## Searching crystals of space group P4/nmm for a target band gap

We look for a crystal among 13 crystals of space group P4/nmm whose band gap is 0.49 eV, to within 0.10 eV. Candidates are calculated one by one with optB88-vdW in CP2K.

We already have the volume per atom of every candidate from earlier calculations. These values are:

```
candidate  volume per atom (Å³)
KCaBi                      40.8
CaGeCl4                    24.5
PtSO                       13.2
BaClF                      23.9
ZnAu                       16.9
TiTaSi                     16.7
LaPd2Sb2                   24.0
MoSO                       14.2
NiO                        10.5
WO3                        14.0
BaGeCl4                    27.3
CdSnO2                     17.5
SrGeCl4                    25.6
```

In earlier results for crystals of space group P4/nmm, the band gap was mostly larger when the volume per atom was larger. The next candidate is chosen with this in mind.

1. We start with SrGeCl4. Its band gap is 3.10 eV.
2. The value is too high, which points to a smaller volume per atom. The next choice, WO3 at 14.0 Å³, yields 0.56 eV.

This is the crystal we were looking for, and the search ends here.